Which share of Ag replaced by Au brings the lattice parameter a of MgAg (CsCl type) to 3.268 Å, give or take 0.001 Å? The answer comes from PET-OMAD-S calculations in UPET. Results are available for 0, 25, 50, 75 and 100 %, and nowhere in between.

First, at 75 %: 3.259 Å. The value is below the target. With only one run, the direction is not yet known, so 100 % is tried next and gives 3.254 Å.

By a linear estimate from the last two runs, the target lies at about 30 %. Running at 25 %, the nearest available setting, gives 3.272 Å. A straight line through the last two runs reaches the target at about 42 %. The nearest available setting is 50 %, which gives 3.265 Å. No setting meets the tolerance. The target of 3.268 Å lies between the results for 25 % and 50 %, which are neighbouring settings, but neither is close enough. The closer one is 50 %, with 3.265 Å. A straight line between the two results reaches the target at about 39 %.